Here the search runs over crystals, not settings: 9 crystals that contain carbon, each calculated in turn with PBE in Quantum ESPRESSO 7.5, until one has a mean nearest-neighbour distance of 1.59 Å within 0.02 Å. Each candidate's mean atomic mass is already available:

| candidate | structure | mean atomic mass (u) |
|---|---|---|
| Zr3Si5C8 | P3m1 | 32 |
| AlCo3C | Pm-3m | 43 |
| Nb4CN3 | Pm-3m | 53 |
| TaVC2 | P4/mmm | 64 |
| SiGeC14 | Imm2 | 17 |
| NbWCN | P3m1 | 76 |
| Ta2NbMoC4 | R3m | 75 |
| Ti2CN | P-6m2 | 30 |
| CaCO3 | R-3c | 20 |

In earlier results for crystals that contain carbon, the mean nearest-neighbour distance mostly rises with the mean atomic mass, so a higher mean atomic mass points to a larger mean nearest-neighbour distance. This guides our choice.

We start with Nb4CN3. Its mean nearest-neighbour distance comes out as 2.22 Å.

The result is above the target, so we move to a lower mean atomic mass. The crystal SiGeC14, at 17 u, gives 1.60 Å.

This crystal meets the target within the tolerance, and the search ends after two runs.